For 12 films that contain niobium, PBE calculations in Quantum ESPRESSO determine the work function one crystal at a time until one matches 3.972 eV within 0.040 eV. Earlier calculations supply these values of the mean nearest-neighbour distance for the candidates:

```json
[
  {"candidate": "TiNbN2(11-20)", "crystal structure": "P-6m2", "film": "7.4 Å", "mean nearest-neighbour distance (Å)": 2.05},
  {"candidate": "NbMoCN(11-20)", "crystal structure": "P6_3mc", "film": "7.3 Å", "mean nearest-neighbour distance (Å)": 2.11},
  {"candidate": "NbW(100)", "crystal structure": "Cmmm", "film": "6.5 Å", "mean nearest-neighbour distance (Å)": 2.66},
  {"candidate": "Nb2CN(100)", "crystal structure": "Imm2", "film": "7.5 Å", "mean nearest-neighbour distance (Å)": 2.14},
  {"candidate": "Ta2NbN3(10-10)", "crystal structure": "P-62c", "film": "4.5 Å", "mean nearest-neighbour distance (Å)": 2.00},
  {"candidate": "NbW2Mo(010)", "crystal structure": "Imm2", "film": "4.5 Å", "mean nearest-neighbour distance (Å)": 2.64},
  {"candidate": "Nb2Co3Ir3(111)", "crystal structure": "–", "film": "9 Å, Co at the surface", "mean nearest-neighbour distance (Å)": 2.56},
  {"candidate": "NbIr3(111)", "crystal structure": "–", "film": "9 Å, Ir at the surface", "mean nearest-neighbour distance (Å)": 2.67},
  {"candidate": "HfNbCN(11-20)", "crystal structure": "R3m", "film": "6.4 Å", "mean nearest-neighbour distance (Å)": 2.12},
  {"candidate": "NbW2(010)", "crystal structure": "Cmmm", "film": "6.8 Å", "mean nearest-neighbour distance (Å)": 2.74},
  {"candidate": "TaNb3(110)", "crystal structure": "Fm-3m", "film": "4.7 Å", "mean nearest-neighbour distance (Å)": 2.71},
  {"candidate": "TiNbCN(11-20)", "crystal structure": "R3m", "film": "4.6 Å", "mean nearest-neighbour distance (Å)": 2.09}
]
```

The search draws on a trend from earlier results: films that contain niobium with a larger mean nearest-neighbour distance mostly have a larger work function. HfNbCN(11-20) comes first and gives a work function of 3.616 eV. The result falls short of the target. We pick Nb2Co3Ir3(111), with a larger mean nearest-neighbour distance of 2.56 Å, and obtain 4.510 eV. That is too high, so the next candidate has a smaller mean nearest-neighbour distance: Nb2CN(100), at 2.14 Å. It gives 3.983 eV. With this result inside the tolerance, the search is complete.